This search fixes the share of Lu replaced by Al for which LuYO3 (P3m1) reaches a mean nearest-neighbour distance of 2.248 Å, give or take 0.010 Å. Calculations: PBE, GPAW. The setup allows runs at 0, 33.3, 66.7 and 100 % and at no other settings.

We begin with 66.7 %, which yields 2.027 Å. That is too low, and one run does not show which way to go. A second run at 100 % gives 1.960 Å. We reverse direction and run at 33.3 %, since the last step goes the wrong way. Result: 2.072 Å. The value moves toward the target but does not reach it, so we go further to 0 %: 2.253 Å. The value is close enough to 2.248 Å, so the search closes after four runs.